Among 12 point defects in crystals that contain nitrogen, a crystal is sought whose substitution energy is 4.72 eV ± 0.20 eV. Candidates are calculated one by one with PBEsol in Quantum ESPRESSO. For each candidate, the change in volume per atom is available from earlier calculations. The values are these:

| candidate | crystal structure | defect | change in volume (%) |
|---|---|---|---|
| Sc4AlN5 | R-3m | C-doped, cell of 40 atoms | 0.56 |
| GaIn3N4 | P3m1 | C-doped, cell of 32 atoms | 0.40 |
| ZnSiN2 | R3m | Al-doped, cell of 28 atoms | 0.39 |
| YSc2InN4 | I-4m2 | Sn-doped, −0.75% biaxial strain in the (001) plane, cell of 40 atoms | −0.30 |
| ScAl2GaN4 | P3m1 | Mg-doped, cell of 32 atoms | 1.33 |
| ZrHfN2 | P-6m2 | Na-doped, cell of 36 atoms | 0.30 |
| ZrTi2N3 | I4/mmm | Sn-doped, cell of 30 atoms | 2.26 |
| GaInN2 | P3m1 | Si-doped, cell of 36 atoms | 4.07 |
| ScN | rock salt | O-doped, cell of 32 atoms | −0.36 |
| CaGaN | P4/nmm | C-doped, cell of 24 atoms | 1.38 |
| Si2N2O | Cmc2_1 | C-doped, cell of 30 atoms | 1.44 |
| TiMoN2 | P6_3/mmc | W-doped, cell of 32 atoms | 0.15 |

The choice is guided by earlier results for point defects in crystals that contain nitrogen, in which a larger change in volume per atom was mostly accompanied by a higher substitution energy.

The first run, on Sn-doped YSc2InN4, yields 0.63 eV. Since the value lies below the target, C-doped Si2N2O is chosen for its larger change in volume per atom of 1.44 %. It yields 3.97 eV. From a straight line through the two latest results, the change in volume per atom sought is about 1.83 %, so Sn-doped ZrTi2N3, whose change in volume per atom of 2.26 % is nearest among those remaining, is calculated next. It gives 6.18 eV. Outcome after three runs: no match. Expected range of change in volume per atom, from the results and the search rule: 1.44 % to 2.26 %. Untried candidates in this range: none. Closest result: C-doped Si2N2O, at 3.97 eV.